# Matching a target maximum zone-centre phonon frequency without LO shift across crystals of space group P-3m1

The goal is a maximum zone-centre phonon frequency without LO shift of 375 cm⁻¹, within 20 cm⁻¹, among 12 crystals of space group P-3m1. We calculate candidates one by one with PET-OMat-S in UPET. We start from the bulk modulus of each candidate, which earlier calculations provide. These values appear in the table below.

\begin{tabular}{lr}
\hline
candidate & bulk modulus (GPa) \\
\hline
Al6Co2Ni & 112.0 \\
Co2PtSi6 & 145.9 \\
NbAlWC & 181.5 \\
CaMg2Sb2 & 40.2 \\
HfNbN2 & 287.1 \\
NbMnBi2 & 55.3 \\
PdPtTe4 & 53.6 \\
Sc5TiN6 & 202.3 \\
Cd2SnS3 & 62.7 \\
Ti5TaSi2C4 & 192.7 \\
CeAg2As2 & 75.2 \\
Ni2RuSi6 & 152.0 \\
\hline
\end{tabular}

Earlier results for crystals of space group P-3m1 show that those with a higher bulk modulus mostly have a higher maximum zone-centre phonon frequency without LO shift. We use this to guide the choice.

First comes NbAlWC, with a result of 638 cm⁻¹. Since the value is too high, we try CeAg2As2, which has a lower bulk modulus (75.2 GPa). It gives 171 cm⁻¹. A straight line through the last two results puts the target at a bulk modulus of about 121.6 GPa. Of the crystals left, Al6Co2Ni comes nearest, with 112.0 GPa. It gives 311 cm⁻¹. Fitting a straight line to the last two results gives about 128.8 GPa for the bulk modulus. The closest candidate left is Co2PtSi6 (145.9 GPa), which yields 380 cm⁻¹. So this crystal is the one we look for, found after four runs.